## The formation energy of crystals that contain magnesium and the choice of a candidate

The aim is to find, among 12 crystals that contain magnesium, one with a formation energy of 0.2491 eV/atom within 0.0500 eV/atom. Candidates are calculated one at a time with MS2 in GPAW 26.7.0.

The volume per atom of every candidate is known from previous calculations and is tabulated as follows.

```
candidate        structure  volume per atom (Å³)
MgZnSe2             P4/mmm                19.396
MgGeAsP         I2_12_12_1                23.308
CaMgAsCl              Pmm2                24.367
MgAg             CsCl type                17.852
Mg4TeSeS2               Cm                25.965
MgCu2Ge            Heusler                13.932
CaMgAsI               Pmm2                36.602
MgGeSbAs        I2_12_12_1                27.730
Mg2Ge2SbAs2P            C2                25.416
Mg2AgRh            Heusler                16.048
Mg2C          antifluorite                13.202
MgCdSe2               P3m1                27.357
```

The choice is guided by earlier results for crystals that contain magnesium: in these, a larger volume per atom mostly accompanies a lower formation energy.

The first candidate is MgCu2Ge, whose formation energy comes out as -0.0419 eV/atom.

The result falls short of the target, so the search turns to a smaller volume per atom. With Mg2C, whose volume per atom is 13.202 Å³, the value is 0.2179 eV/atom.

This crystal fulfils the requirement. No further candidates are examined.